## Search over biaxial strain in the (0001) plane for a target volume per atom of NbSi2 (P6_422)

The question addressed is at which biaxial strain in the (0001) plane the volume per atom of NbSi2 (P6_422) reaches 14.5 Å³, within 0.1 Å³. This is answered by r2SCAN calculations in VASP. Only the settings -3.6, -2.4, -1.2 and 0 % are available for the runs.

A first run was made at -1.2 %, giving 14.2 Å³. The result so far is too low. Given that stretching a crystal usually gives it more volume, the appropriate next setting is 0 %, and the value obtained with it is 14.5 Å³. The result lies within the tolerance of the target, and no further runs are made. In total, two runs were required.